Among 10 crystals that contain nitrogen, which one reaches an elastic constant C13 of 37.42 GPa, within 4.00 GPa? Candidates are calculated one by one with PBE in SIESTA 5.4.2.

Here is the formation energy for each candidate, taken from earlier calculations:

| candidate | structure | formation energy (eV/atom) |
|---|---|---|
| Al6P5N | P31m | -0.6980 |
| AlGaPN | P3m1 | -0.4441 |
| ScN | P6_3/mmc | -2.0792 |
| HfMoN2 | P-6m2 | -1.1193 |
| LiRuN | P6_3mc | -0.2416 |
| HfCuN2 | P3m1 | -0.7595 |
| TaN | WC type | -1.3458 |
| HfTiN2 | P4/mmm | -1.9339 |
| GeSnN2 | R-3m | 0.4652 |
| Al2PN | P-4m2 | -0.7981 |

Earlier results for crystals that contain nitrogen show that those with a higher formation energy mostly have a lower elastic constant C13, which helps guide the choice.

A first run on HfTiN2 yields 109.48 GPa. Too high. Moving to a higher formation energy, the next candidate is Al6P5N at -0.6980 eV/atom, giving 42.98 GPa. A straight line through the last two results puts the target at a formation energy of about -0.5947 eV/atom. Of those left, AlGaPN comes nearest (-0.4441 eV/atom), and it gives 51.64 GPa. That moved away from the target for AlGaPN, so the rule based on formation energy clearly has limits. With the last result too high, LiRuN follows (formation energy -0.2416 eV/atom, which is higher), and it gives 37.21 GPa. Close enough: this is the crystal that was wanted.